Which of 13 crystals of space group Pm that contain arsenic has a volume per atom of 28.054 Å³, within 0.500 Å³? The volume per atom is calculated with PET-OMat-S in UPET, one candidate at a time.

For each candidate, the mean atomic mass is known in advance. It is listed here.

```
candidate	mean atomic mass (u)
In4AsPN2	74.1
BeGeAsP	46.9
Al4AsPN2	30.2
AlCoAgAs	67.2
AlTlAsP	84.3
Al2In2SbAs3	78.8
In4As2PN	81.8
Sc3B5As8	49.3
Al2Ga2As3P	56.1
Al3GaSb2AsP	62.5
AlIn2AsN2	59.9
Ga3In3SbAs5	87.5
Ga4AsPN2	51.6
```

We can be guided by a trend seen before in crystals of space group Pm that contain arsenic: those with a higher mean atomic mass mostly have a larger volume per atom.

1. A calculation for In4AsPN2 comes first and yields 21.680 Å³.
2. We are below the target, so we move to Ga3In3SbAs5, with a higher mean atomic mass of 87.5 u. Its result is 27.724 Å³.

We have found the crystal we were looking for, which ends the search.